The question is which of 12 antimony-doped crystals reaches a substitution energy of 2.19 eV, with a tolerance of 0.20 eV. Candidates are calculated individually with PBEsol in VASP 6.6.1. For each candidate, the distance to the site's neighbours from earlier calculations is given below.

| candidate | crystal structure | defect | mean distance to neighbours (Å) |
|---|---|---|---|
| Mg4TeSe3 | P-43m | Sb-doped, cell of 32 atoms | 2.792 |
| Si2SnN4 | Pm | Sb-doped, cell of 28 atoms | 2.038 |
| Zn2CdTeS2 | P3m1 | Sb-doped, cell of 36 atoms | 2.624 |
| FeSe3C | R-3c | Sb-doped, cell of 30 atoms | 2.577 |
| CdHg2Te2Se | P3m1 | Sb-doped, cell of 24 atoms | 2.724 |
| SiGe4SnN8 | C2/m | Sb-doped, cell of 28 atoms | 2.087 |
| CaMg2Bi2 | P-3m1 | Sb-doped, cell of 30 atoms | 3.038 |
| Nb3Pb | Pm-3n | Sb-doped, cell of 32 atoms | 2.923 |
| PtTeSe | P3m1 | Sb-doped, cell of 27 atoms | 2.655 |
| CoNi3Si2 | Pmc2_1 | Sb-doped, cell of 24 atoms | 2.505 |
| Y2Al3SiSn | Cm | Sb-doped, cell of 28 atoms | 2.951 |
| ZrNi4Sn | F-43m | Sb-doped, cell of 24 atoms | 2.878 |

The candidates are antimony-doped crystals. For such antimony-doped crystals, earlier results link a larger distance to the site's neighbours with a lower substitution energy in most cases. The choice relies on this link.

Sb-doped CdHg2Te2Se is calculated first and gives 0.95 eV. The value falls short of the target, so the search moves to a smaller distance to the site's neighbours. Sb-doped CoNi3Si2, at 2.505 Å, gives 2.18 eV. This is within the tolerance. The search ends after two runs with this crystal.